## Cs2SiF6 (Fm-3m): density as controlled by pressure

The aim is to find the pressure at which Cs2SiF6 (Fm-3m) has a density of 4.9 g/cm³ (tolerance 0.1 g/cm³). Calculations were run with CHGNet 0.3.0 in the chgnet package. The available settings are limited to 0, 2.5, 5 and 10 GPa.

Run 1 is at 0 GPa and gives 3.7 g/cm³.
The current value is too low, and pressure raises the density. The search therefore continued with 5 GPa, which produced 4.4 g/cm³.
The last two runs, joined by a straight line, point to about 8.6 GPa. Taking the nearest available setting, 10 GPa, gives 4.9 g/cm³.
That lies close enough to 4.9 g/cm³, and the search stops after three runs.